Finding the strain along [0001] under uniaxial stress that gives Si7GeC8 (R3m) a set density

We want the strain along [0001] under uniaxial stress at which the density of Si7GeC8 (R3m) reaches 3.683 g/cm³, within 0.004 g/cm³. PET-OMat-S+D3(BJ) calculations in UPET answer this. We can run the calculation only at -3, -2, -1 and 0 %.

At 0 % the calculation gives 3.624 g/cm³.
Physics points the way here: stretching a crystal usually lowers its density. With the value too low, we pick -1 %. The result is 3.655 g/cm³.
We draw a straight line through the last two results. It hits the target near -1.9 %. We run at -2 %, the closest setting, and get 3.683 g/cm³.
This lies within the tolerance of the target, so the search ends.